### Finding a crystal with a target transverse speed of sound among crystals of three elements

Here we search among 9 crystals of three elements for a crystal with a transverse speed of sound of 2.77 km/s, give or take 0.08 km/s. Each candidate is calculated separately with MACE-MPA-0 in MACE 0.3.16. The mean nearest-neighbour distance of each candidate is already known from earlier calculations, and the table below lists it.

```
candidate          mean nearest-neighbour distance (Å)
Re2WO9 (P-3m1)                                   1.896
TaNb2C3 (Immm)                                   2.237
MgNi2Ge (Heusler)                                2.567
Cu3SbS4 (P-43m)                                  2.328
Ti6SiGe2 (P-62m)                                 2.594
GaAlAs2 (R3m)                                    2.478
Y2Mg3P4 (P-43m)                                  2.648
In4SbAs3 (P-43m)                                 2.717
La5ScO9 (R3)                                     2.273
```

For crystals of three elements, earlier results suggest that a larger mean nearest-neighbour distance usually goes together with a lower transverse speed of sound. This gives us a useful hint about which candidate to try next. The first candidate is MgNi2Ge, and the calculation gives a transverse speed of sound of 2.16 km/s. That falls short of the target, so we move to a smaller mean nearest-neighbour distance and calculate GaAlAs2 (2.478 Å). The result is 2.81 km/s. With this result we have found the crystal we were after, and no further calculations are needed. In total, the search for 2.77 km/s took two runs.